# Target Debye temperature in crystals of space group Pm

The question is which of 11 crystals of space group Pm reaches a Debye temperature of 861 K, with a tolerance of 8 K. Candidates are calculated individually with PET-OMat-S in UPET 0.3.1.

For each candidate, the volume per atom from earlier calculations is given below.

```
candidate     volume per atom (Å³)
MgCdCo2O4                    13.36
V2Co3PtSi2                   12.49
Fe9CoPdPt                    12.57
Mn2Fe3Ni4Pt3                 11.83
AlIn5SbAs4P                  29.03
Ti3CrCN3                      9.42
Fe3Co4Pd                     11.93
Pt3RuSi3Ge                   15.28
CoRuSiGe                     13.52
CrW3CN3                       9.97
Ni3PdGe4                     14.42
```

The candidates are crystals of space group Pm. For such crystals of space group Pm, earlier results link a larger volume per atom with a lower Debye temperature in most cases. The choice relies on this link.

1. The first calculation, for V2Co3PtSi2, yields a Debye temperature of 347 K.
2. The result is too low, so the next candidate has a smaller volume per atom: Ti3CrCN3, at 9.42 Å³. It gives 865 K.

With this result the target of 861 K is met, and the search stops after two runs.